### A screen of sodium-doped crystals by change in volume per atom

Among 8 sodium-doped crystals, the search looks for one with a change in volume per atom of -0.6 % (within 0.1 %). Each candidate is calculated separately with PBEsol in the unnamed code.

Listed below is the distance to the site's neighbours for each candidate, known from calculations carried out earlier.

| candidate | crystal structure | defect | mean distance to neighbours (Å) |
|---|---|---|---|
| MoN | P6_3mc | Na-doped, cell of 32 atoms | 2.2089 |
| Ba4Zr3O10 | I4/mmm | Na-doped, cell of 34 atoms | 2.9070 |
| CaMoO4 | I4_1/a | Na-doped, cell of 48 atoms | 2.4955 |
| Mg5ZnO6 | Amm2 | Na-doped, cell of 48 atoms | 2.2097 |
| Ta2O5 | C2/c | Na-doped, cell of 28 atoms | 2.2489 |
| HfMoCN | P3m1 | Na-doped, cell of 36 atoms | 2.3807 |
| SiC | P6_3mc | Na-doped, cell of 32 atoms | 2.2293 |
| Cu2ZnSnSe4 | I-4 | Na-doped, cell of 32 atoms | 2.7216 |

Within sodium-doped crystals, previous results show an opposite trend between the two properties: as the distance to the site's neighbours increases, the change in volume per atom mostly decreases. The next candidate is chosen with this in mind.

The search begins with Na-doped CaMoO4, which gives 0.2 %. To bring the result down, the search picks a crystal with a larger distance to the site's neighbours: Na-doped Cu2ZnSnSe4 (2.7216 Å). It gives 0.1 %. That is above the target. The next candidate therefore has a larger distance to the site's neighbours: Na-doped Ba4Zr3O10, at 2.9070 Å, which gives -0.6 %. This crystal meets the target of -0.6 %, which ends the search.